Among 12 tungsten-doped crystals, we seek one with a substitution energy of 3.348 eV (within 0.100 eV). Candidates are calculated singly, with r2SCAN in VASP, until one meets this.

The table below lists the change in volume per atom of each candidate, taken from earlier calculations.

```
candidate   crystal structure                     defect  change in volume (%)
PbS                 rock salt  W-doped, cell of 32 atoms                 −2.19
TaNbC                    P3m1  W-doped, cell of 27 atoms                 −0.75
ZrHfCN                    R3m  W-doped, cell of 28 atoms                 −1.43
HfVO4                  Pmn2_1  W-doped, cell of 24 atoms                  3.06
Zr3Ti2Si3            P6_3/mcm  W-doped, cell of 32 atoms                 −0.55
ZrCo2Si2               I4/mmm  W-doped, cell of 25 atoms                 −1.93
TaNbC2                   R-3m  W-doped, cell of 28 atoms                 −0.55
Ta3Au                   Pm-3n  W-doped, cell of 32 atoms                 −0.38
Re2MoSe4                   P1  W-doped, cell of 28 atoms                  0.38
VO2                  P4_2/mnm  W-doped, cell of 24 atoms                  3.37
HfTi2CN2                 P3m1  W-doped, cell of 24 atoms                 −1.38
TaNb3As2P2                 Cm  W-doped, cell of 24 atoms                 −0.96
```

Since earlier results for tungsten-doped crystals show the substitution energy mostly to be lower when the change in volume per atom is larger, the candidates are chosen with this in mind.

We start with W-doped Ta3Au. Its substitution energy is 0.539 eV. That is too low, so the next candidate is a crystal with a smaller change in volume per atom: W-doped PbS, whose change in volume per atom is −2.19 %. It gives 3.357 eV. Since this agrees with 3.348 eV, the crystal sought has been found, after two runs.